**Locating the strain along [100] under uniaxial stress at which Hf3Nb3C2N4 (C2/m) reached the desired density**

In this section, the strain along [100] under uniaxial stress was sought at which the density of Hf3Nb3C2N4 (C2/m) reached 11.123 g/cm³ to within 0.005 g/cm³. The runs were made with PBEsol in VASP 6.6.1. No settings other than -1, -0.5, 0, +0.5 and +1 % could be used for the runs.

Starting at +0.5 %, the calculation gave 11.096 g/cm³. The current result was too low. As stretching a crystal usually lowers its density, the setting was moved to 0 %, where the value came out at 11.121 g/cm³. The result was therefore close enough to the target of 11.123 g/cm³, and no further runs were made.